## Tuning the strain normal to the plane of Cd2SeS (I2_12_12_1) through the biaxial strain in the (001) plane

The question was at which biaxial strain in the (001) plane the strain normal to the plane of Cd2SeS (I2_12_12_1) reached 1.6 %, within 0.3 %. We answered it with r2SCAN calculations in VASP. The available settings were -2, -1, +1 and +2 %. No others could be used.

At -2 %, the first run gave 2.9 %. The current value was too high. The next step followed from the fact that a crystal that is stretched in a plane usually gets thinner across it. We chose -1 %. It gave 1.5 %.

This was within the tolerance. The search stopped. By interpolation, exactly 1.6 % corresponded to about -1.07 %.